### Volume per atom of Tl (diamond) as a function of pressure

This section describes a search for the pressure that brings the volume per atom of Tl (diamond) to 39.9 Å³, within a tolerance of 0.2 Å³. All runs used PBEsol in the unnamed code. Runs could be performed only at -2, 0, 0.3, 0.7, 1.5, 5, 7.5 and 10 GPa.

We started at 0 GPa, which gives 40.5 Å³. At this point the value is too high. It is known that pressure lowers the volume per atom. Following this, we chose 5 GPa, which gives 34.3 Å³.

The linear estimate based on the last two runs is about 0.48 GPa. At 0.3 GPa, the nearest setting available, the result is 39.9 Å³. This is within the tolerance of the target, and the search ends here.